A crystal with a chosen mean nearest-neighbour distance among crystals of space group Cmmm

We look for a crystal among 12 crystals of space group Cmmm with a mean nearest-neighbour distance of 2.59 Å. A result within 0.02 Å counts. Each candidate is calculated on its own with PET-OMat-S in UPET. We already know the mean atomic mass for all candidates. The table shows these values.

```
candidate   mean atomic mass (u)
NbCrS4                     45.52
MnFeCo                     56.57
NbSi                       60.50
HfTa4NbC6                  88.94
Fe2NiPt                    91.37
CoNiPd2                    82.62
MgCuF4                     27.31
TiTaGe2                    93.52
Y2AlGaPd8                  93.82
Ti2AlCo4Ag                 58.29
FeNiF4                     31.75
Al4CuRh                    45.73
```

The choice was guided by earlier results for crystals of space group Cmmm. In that group, those with a higher mean atomic mass mostly have a larger mean nearest-neighbour distance.

For MnFeCo, the first candidate, we get 2.45 Å. The value is too low, so the next crystal needs a higher mean atomic mass. We try CoNiPd2 (82.62 u) and get 2.64 Å. Since the result is too high, we look for a lower mean atomic mass. NbSi has 60.50 u. Its result is 2.60 Å. This is within the tolerance. So this crystal is the one, found after three runs.